Calculations with r2SCAN+rVV10 in the unnamed plane-wave code serve to locate the biaxial strain in the (100) plane at which GaNi5P (P4/mmm) reaches a strain normal to the plane of 0.75 %, within 0.20 %. Only the settings -1.6, -0.8, +0.8 and +1.6 % were available for the runs.

A first run is made at +1.6 % and gives -1.59 %.
It is known that a crystal that is stretched in a plane usually gets thinner across it. With the current value too low, this points to -0.8 %, and the result there is 0.78 %.
Here the target of 0.75 % is met within the tolerance, after two runs in total.
Exactly 0.75 % would, by interpolation between the runs, correspond to about -0.770 %.